We want the pressure at which Y2Br3N (Ibam) has an effective electron mass of 1.052 mₑ, to within 0.004 mₑ. To find it we run r2SCAN in VASP at several settings. The setup allows runs at 0, 1.5, 3 and 4.5 GPa and at nothing in between.

We start at 0 GPa and get 1.269 mₑ.
The first run sat at one end of the available range and came out too high, so only settings on one side remain. The next run uses 1.5 GPa and gives 1.104 mₑ.
The value moved toward the target but did not reach it, so we push on to 3 GPa. The result is 1.054 mₑ.
That is within the tolerance, so the search ends here.